# Identifying a crystal with a prescribed longitudinal speed of sound among crystals that contain zinc

Which of 11 crystals that contain zinc has a longitudinal speed of sound of 3.8 km/s, within a tolerance of 0.1 km/s? To answer this, the longitudinal speed of sound of individual candidates is calculated in turn with PET-OMat-S+D3(BJ) in UPET.

Earlier calculations provide the mean nearest-neighbour distance for every candidate. These values are collected below.

```
candidate       structure  mean nearest-neighbour distance (Å)
Zn3CdO4              Pmm2                               2.0143
Zn4TeSe2S           P-42m                               2.4220
Mg3Zn2CdHg2Te8         C2                               2.7048
ZnHg4Te5             Imm2                               2.7584
Zn3HgSe4             P3m1                               2.4767
Zn3Te2Se             P3m1                               2.5422
MgZnO2               P3m1                               1.9812
MnZnTe2                Cm                               2.6554
ZnInCuSe3              Cm                               2.4383
MgZn3Hg2Se6          P31m                               2.4994
Zn3Cd3Te4S2            Pm                               2.5460
```

Earlier results for crystals that contain zinc show that those with a larger mean nearest-neighbour distance mostly have a lower longitudinal speed of sound. This tendency guides the choice of candidates here. For ZnHg4Te5, the first crystal considered, the longitudinal speed of sound comes out as 2.8 km/s. To raise the result, a candidate with a smaller mean nearest-neighbour distance is selected, namely Zn3Te2Se (2.5422 Å). It yields 3.8 km/s. The deviation from the target lies within the tolerance. This crystal is accordingly the one sought, found after two runs.